The task: find the pressure at which Zr2N2O (I4/mmm) has a density of 4.41 g/cm³, give or take 0.01 g/cm³. Each trial is a PBEsol calculation run in Quantum ESPRESSO. Keep in mind that results can be obtained for 0, 1.5, 3 and 4.5 GPa only, so those are the settings we can check.

The first run, at 3 GPa, gives 4.37 g/cm³. The current value is too low, and pressure raises the density. Both together point to 4.5 GPa as the next setting. Running it gives 4.41 g/cm³. That is close enough to the target of 4.41 g/cm³, and we can stop.